Using r2SCAN in VASP 6.6.1, I searched for the strain along [0001] under uniaxial stress at which the calculated transverse strain of NbMo2N3 (P-6) equals −0.23 % to within 0.04 %. Calculations can be carried out only at the following settings: -1.5, -0.75, +0.75 and +1.5 %.

I started the search at −0.75 %, which gave 0.21 %.

It is known that a crystal that is stretched in one direction usually shrinks across it. As my value so far was too high, I moved to +0.75 %, where the calculation gave −0.21 %.

With this value inside the tolerance, I stopped the search after two runs in total.